The task is to find the biaxial strain in the (001) plane at which AlSi2O6 (C222) has a volume per atom of 14.77 Å³, within 0.02 Å³. Each trial is a PBEsol calculation in VASP. Only the settings -3, -2, -1 and 0 % can be computed. Intermediate values are not available.

A first calculation at 0 % yields 15.09 Å³.

As the current value is too high and stretching a crystal usually gives it more volume, the search moves to -1 %. This gives 14.99 Å³.

Drawing a straight line through the two most recent results, we expect the target near -3.2 %. We therefore run at -3 %, the closest setting to hand, and obtain 14.78 Å³.

This lies within the tolerance, so we are finished after three runs.

Collecting the runs together in the order in which they were made gives the following table.

```json
[
  {"strain (%)": 0, "volume per atom (Å³)": 15.09},
  {"strain (%)": -1, "volume per atom (Å³)": 14.99},
  {"strain (%)": -3, "volume per atom (Å³)": 14.78}
]
```